## Finding the pressure that gives SrTiO3 (P4mm) its target lattice parameter a

At which pressure does the lattice parameter a of SrTiO3 (P4mm) come to 3.9014 Å, within 0.0060 Å? We answer this with PET-OMat-S runs in UPET 0.3.1. The setup allows runs at 0, 5, 10, 15 and 20 GPa and at no other settings.

We start at 0 GPa and get 3.9339 Å. The value so far is too high. Since pressure usually shortens the lattice parameters, the next run moves to 5 GPa, which gives 3.9048 Å. That is within the tolerance. The search takes two runs in total.